# Finding the strain along [0001] under uniaxial stress that gives AlAgS2 (P3m1) a chosen Poisson's ratio

Which strain along [0001] under uniaxial stress gives AlAgS2 (P3m1) a Poisson's ratio of 0.3113, within 0.0010? Calculations with PBEsol, carried out in Quantum ESPRESSO, settle this. No settings other than -0.75, 0, +0.75 and +1.5 % can be run.

Starting at 0 %, the calculation returns 0.3219. This value is too high. One run does not show which way to move, so a second run is made at -0.75 %. It gives 0.3315. A straight line through the last two runs reaches the target at about +0.83 %. The nearest available setting is +0.75 %, which gives 0.3138. The value moved toward the target but did not reach it. A run further along, at +1.5 %, gives 0.3078. The settings +0.75 % and +1.5 % are neighbours, and their results enclose the target of 0.3113. Both fall outside the tolerance. Of the two, +0.75 % is closer, with 0.3138. The target would be reached at about +1.06 % on a straight line between them.